The question here is what thickness of a film with (100) faces brings the electron affinity of Sc3AlN4 (I4/mmm) to 3.24 eV, within 0.03 eV. Runs with PBEsol in VASP are used to find it. Within this data set, results can only be looked up at 4.4, 6.6, 8.8 and 11 Å.

The search starts at 11 Å, where the result is 3.31 eV. The first run used a setting at one end of the available range, and its value came out too high. Only settings on one side of it remain, so the next run uses 6.6 Å. It gives 3.15 eV. With the target somewhere between the results at 6.6 Å and 11 Å, the next setting is 8.8 Å, and the result is 3.24 eV. Since this falls within the tolerance, the search is complete.